The question addressed here is at which biaxial strain in the (0001) plane the volume per atom of Si3N4 (P31c) comes to 10.189 Å³, allowing a deviation of 0.020 Å³. Calculations with PBEsol, run in VASP 6.6.1, are used to answer it. The settings available for runs are -2.4, -1.6, -0.8 and 0 %, and each run uses exactly one of them.

The initial run is made at 0 % and gives 10.532 Å³. The value so far was too high, and since stretching a crystal usually gives it more volume, the search moved to -1.6 %, which gave 10.296 Å³. A linear estimate from the last two runs places the target near -2.33 %, so the next run is made at the nearest available setting, -2.4 %. It yields 10.183 Å³. As this lies within the tolerance of the target, the search ended at this point.